I searched 11 crystals that contain lead for a Debye temperature of 367.0 K, allowing 10.0 K. The calculations were made with vdW-DF-cx in SIESTA, one candidate after another. From earlier calculations, the mean nearest-neighbour distance of every candidate is already known. The values are as follows.

| candidate | mean nearest-neighbour distance (Å) |
|---|---|
| Sr3PbO (Pm-3m) | 2.7773 |
| GePbSeS (R3m) | 2.8319 |
| Mg2Pb (antifluorite) | 2.9843 |
| Li2SnPb (P4/mmm) | 3.0305 |
| BaNb2PbO6 (Fm-3m) | 2.2069 |
| YPbPS (P4/mmm) | 2.8860 |
| Ca3PbO (Pm-3m) | 2.6072 |
| TiPbSO2 (P4/mmm) | 2.2320 |
| PbSe (rock salt) | 3.0870 |
| GeSnPb2 (P-4m2) | 2.8293 |
| Ba3PbO (Pm-3m) | 2.9451 |

Earlier results for crystals that contain lead show that those with a larger mean nearest-neighbour distance mostly have a lower Debye temperature. I used this to guide the choice of candidates.

For Ba3PbO, the first candidate, the result was 214.0 K. This value is too low. A smaller mean nearest-neighbour distance was called for, so I chose TiPbSO2, at 2.2320 Å, which gave 422.7 K. As the value was too high, I moved to Ca3PbO, whose mean nearest-neighbour distance of 2.6072 Å is larger. It gave 363.6 K. The search can stop here, as this crystal matches the target value, 367.0 K.